The aim was to find the pressure for which CuAu (P4/mmm) has a volume per atom of 14.17 Å³, to a tolerance of 0.05 Å³. Calculations were carried out with PBE in Quantum ESPRESSO 7.5. Runs are available at 0, 3, 6, 9 and 12 GPa and at no other settings.

We began at 0 GPa, which yielded 14.93 Å³. The current result was too high, and given that pressure lowers the volume per atom, the appropriate next setting was 6 GPa. This run returned 14.40 Å³. From a linear estimate through the last two runs, the target should be reached at roughly 8.6 GPa. At 9 GPa, the closest accessible setting, the value was 14.16 Å³. With this value inside the tolerance, the search was concluded.